# Matching a chosen minimum direct gap within a set of crystals of three elements

Goal of this workflow: among 12 crystals of three elements, find one whose minimum direct gap is within 0.100 eV of 2.665 eV. The candidates are calculated one at a time in VASP 6.6.1 at the PBEsol+U level. Structure relaxation was done in an earlier step, using r2SCAN. To guide the choice, here is the known mean atomic mass of each candidate.

```
candidate	structure	mean atomic mass (u)
ZnCdSe2	Pmc2_1	83.9
CaTiO3	I4/mcm	27.2
HfSiO4	Imm2	45.1
ZnCdTe2	Pmn2_1	108.2
ZnSnO2	Pm	54.0
HfPbO3	Amm2	86.7
Zr3HfO8	C222	48.3
SiPbO3	Amm2	56.7
ZnGa2O4	spinel	38.4
HfTi3O8	Immm	37.5
CdZnS2	Pmn2_1	60.5
RbCuO	I4/mmm	55.0
```

Among crystals of three elements, a higher mean atomic mass has mostly gone with a smaller minimum direct gap in earlier results, and the search uses this to choose candidates.

First up is ZnSnO2. The calculation gives a minimum direct gap of 0.920 eV. The result is below the target. Next is HfTi3O8, whose mean atomic mass is lower at 37.5 u, and it comes out at 2.620 eV. This crystal meets the target within the tolerance. The search took two runs in total.